The aim here is a density of 6.61 g/cm³ for Sr2ZnWO6 (P2_1/c), to within 0.01 g/cm³, by adjusting the biaxial strain in the (001) plane. Each trial is a calculation with PBE in GPAW. It helps to keep in mind that the calculations cover just -0.75, 0, +0.75 and +1.5 %, and nothing beyond these settings.

At 0 %, the starting point, the result is 6.70 g/cm³. It is known that stretching a crystal usually lowers its density. Because the result obtained so far is too high, the next run uses +1.5 %, and it yields 6.61 g/cm³. This result is within the tolerance, which brings the search to an end.